# Pressure required for a given mean nearest-neighbour distance of NbAl2 (I4/mmm)

The target is a mean nearest-neighbour distance of 2.676 Å for NbAl2 (I4/mmm), to within 0.003 Å. The setting varied is pressure, and each run uses r2SCAN in the unnamed code. The data cover the settings 0, 3, 6 and 9 GPa and no others.

The first run, at 0 GPa, gives 2.734 Å.
Given that pressure usually brings the atoms closer together, and that the present result is too high, the search continues with 3 GPa. The value there is 2.713 Å.
Drawing a straight line through the two latest results puts the target near 8.3 GPa. At 9 GPa, the nearest setting, the result is 2.676 Å.
With that, the result lies within the tolerance, and the search stops after three runs.